### Screening crystals of space group Pm-3m that contain nitrogen by band gap

We search among 8 crystals of space group Pm-3m that contain nitrogen for one with a band gap of 3.31 eV within 0.06 eV, computing one candidate at a time with HSEsol in VASP 6.6.1. The structures come from a prior relaxation with r2SCAN.

The following table gives the known mean atomic mass of each candidate:

```
candidate  mean atomic mass (u)
Al4PN3                       23
Ba3PN                        91
Sr3BiN                       97
Ba3BiN                      127
ScAl3N4                      23
Pb3BiN                      169
Al4P3N                       27
Ca3BiN                       69
```

Among crystals of space group Pm-3m that contain nitrogen, a higher mean atomic mass has mostly gone together with a smaller band gap in earlier results, and the search makes use of this.

The search opens with Sr3BiN. Its band gap is 0.90 eV. Since the result is too low, we go to a lower mean atomic mass: ScAl3N4, at 23 u, gives 3.33 eV. With its value inside the tolerance around the target of 3.31 eV, this crystal completes the search after two runs.